The task here is to find the pressure at which the product of resistivity and mean free path of W (bcc) comes to 8.28 ×10⁻¹⁶ Ω m², within 0.05 ×10⁻¹⁶ Ω m². We answer it by calculation with PBE in ABINIT. For this question the available settings are 0, 5, 10 and 20 GPa, and the answer must be drawn from among them.

A first calculation at 10 GPa yields 8.03 ×10⁻¹⁶ Ω m². The value is too low. Since one run alone does not show which way to go, we make a second at 20 GPa, which gives 7.58 ×10⁻¹⁶ Ω m². The last two runs, joined by a straight line, point to roughly 4.4 GPa. At 5 GPa, the nearest available setting, the result is 8.31 ×10⁻¹⁶ Ω m². This lies within the tolerance of the target, so the search ends after three runs.